## A target Debye temperature among crystals of the Cu3Au type

For a set of 13 crystals of the Cu3Au type, the task is to find one with a Debye temperature of 335.43 K, within 10.00 K. Candidates are calculated one by one with PET-OMat-S in UPET 0.3.1. For each candidate, the volume per atom was already available from earlier calculations:

```json
[
  {"candidate": "LaIn3", "volume per atom (Å³)": 27.6},
  {"candidate": "VRh3", "volume per atom (Å³)": 13.7},
  {"candidate": "FeCo3", "volume per atom (Å³)": 11.1},
  {"candidate": "PdRh3", "volume per atom (Å³)": 14.3},
  {"candidate": "PtRu3", "volume per atom (Å³)": 14.2},
  {"candidate": "AlPt3", "volume per atom (Å³)": 15.0},
  {"candidate": "La3Al", "volume per atom (Å³)": 30.8},
  {"candidate": "Co3W", "volume per atom (Å³)": 11.6},
  {"candidate": "ZnAu3", "volume per atom (Å³)": 17.2},
  {"candidate": "La3In", "volume per atom (Å³)": 32.6},
  {"candidate": "Sc3Zn", "volume per atom (Å³)": 21.4},
  {"candidate": "Al3Co", "volume per atom (Å³)": 13.6},
  {"candidate": "ScIr3", "volume per atom (Å³)": 15.4}
]
```

The next candidate was chosen using a trend from earlier results for crystals of the Cu3Au type: a larger volume per atom mostly goes with a lower Debye temperature.

We start with ZnAu3, which gives a Debye temperature of 136.52 K. Since the value is too low, the next candidate is FeCo3, with a smaller volume per atom of 11.1 Å³. Its result is 441.52 K. A straight line through the last two results suggests a volume per atom near 13.2 Å³. Of those remaining, Al3Co (13.6 Å³) is closest, and it gives 530.34 K. Against the rule of thumb, Al3Co gives a result further from the target. The volume per atom alone therefore does not decide the outcome, and the search goes on. Since the value is too high, the next candidate is ScIr3, with a larger volume per atom of 15.4 Å³. Its result is 335.72 K. This crystal meets the target within the tolerance, which ended the search after four runs.